Calculations with PBEsol in Quantum ESPRESSO 7.5 were used to find the biaxial strain in the (010) plane at which Zr2TiPb3O9 (Pm) attains a volume per atom of 13.981 Å³, within 0.030 Å³. The settings available for the runs are limited to -1.6, -0.8, 0, +0.8 and +1.6 %.

At 0 %, the first calculation yielded 13.855 Å³. The result up to this point was too low. This, together with the fact that stretching a crystal usually gives it more volume, led to +0.8 % being calculated next, and 13.993 Å³ was obtained. With this, the target was reached to within the tolerance after two runs in total. By interpolation between the runs, a value of exactly 13.981 Å³ would be reached at about +0.730 %.